**Finding a crystal with a given mean nearest-neighbour distance among crystals of the CsCl type**

To find which of 10 crystals of the CsCl type reaches a mean nearest-neighbour distance of 2.552 Å within 0.010 Å, candidates are calculated in turn with revTPSS in VASP. Each candidate's mean atomic mass, which is already available, is given in the table below.

```
candidate,mean atomic mass (u)
NbMo,94
AgSn,113
FePt,125
FePd,81
CoMo,77
BeCo,34
AlNi,43
TiCo,53
ZnAu,131
ZrRh,97
```

Earlier results for crystals of the CsCl type show that those with a higher mean atomic mass mostly have a larger mean nearest-neighbour distance. This trend guides the choice of the next candidate.

The first candidate is FePt, and its mean nearest-neighbour distance comes out as 2.614 Å.

As the result exceeds the target, we turn to a crystal with a lower mean atomic mass, namely AgSn (113 u), which yields 3.017 Å.

The result for AgSn moved away from the target, contrary to the rule of thumb, so the mean atomic mass is evidently not all that counts. The search continues. Since the last result is too high, BeCo is chosen next for its lower mean atomic mass of 34 u. The calculation gives 2.223 Å.

A straight line through the last two results puts the target at a mean atomic mass of about 67 u. Of the candidates left, CoMo (77 u) comes nearest, and it gave 2.579 Å.

The value is above the target. The next candidate therefore has a lower mean atomic mass: TiCo, at 53 u, gives 2.557 Å.

This crystal meets the requirement, and the search is complete after five runs.